Finding the strain along [111] under uniaxial stress that gives NaF (rock salt) the wanted minimum direct gap

To find the strain along [111] under uniaxial stress that brings the minimum direct gap of NaF (rock salt) to 7.304 eV, within a tolerance of 0.004 eV, a sequence of r2SCAN+D3(BJ) calculations was run with GPAW. Calculations are available only at -1, 0, +1 and +2 %, so the answer has to be drawn from these settings.

The opening run is made at -1 % and returns 7.341 eV.

A value that is too high at the very end of the range leaves only the settings on one side to be tried, and the search accordingly moved to +1 %, where the result was 7.303 eV.

Since 7.303 eV, obtained at +1 %, meets the target of 7.304 eV, the search concludes after two runs.

Interpolated between the runs, the setting for a value of precisely 7.304 eV is about +0.95 %.